### Searching crystals that contain chlorine for a chosen minimum direct gap

The search ran over 11 crystals that contain chlorine, looking for a minimum direct gap of 3.749 eV within 0.200 eV. Candidates were calculated one after another with r2SCAN in VASP 6.6.1. We already had the mean atomic mass for each candidate, as the table below shows.

| candidate | structure | mean atomic mass (u) |
|---|---|---|
| PbBrCl | P4/nmm | 107.52 |
| Rb3ScCl6 | Fm-3m | 51.41 |
| Cs2Pb2Br5Cl | Fmm2 | 111.52 |
| Ca2ZnCl2O2 | I4/mmm | 35.49 |
| NaAuBrCl | R3m | 83.83 |
| CsClO3 | Pnma | 43.27 |
| Cs2PdCl4 | P4/mmm | 73.43 |
| Cs2NaBiCl6 | Fm-3m | 71.05 |
| Cs2GeSnCl6 | Pm | 66.99 |
| CsRbSr2Cl6 | Amm2 | 60.63 |
| CdCl2 | Pbcn | 61.10 |

Earlier work on crystals that contain chlorine had shown that a higher mean atomic mass mostly meant a smaller minimum direct gap, so we chose accordingly. Our first calculation was for NaAuBrCl and gave a minimum direct gap of 0.288 eV. Since the result was below the target, we moved to a lower mean atomic mass and took Ca2ZnCl2O2 (35.49 u), which gave 3.655 eV. That result met the target, and we were done after two runs.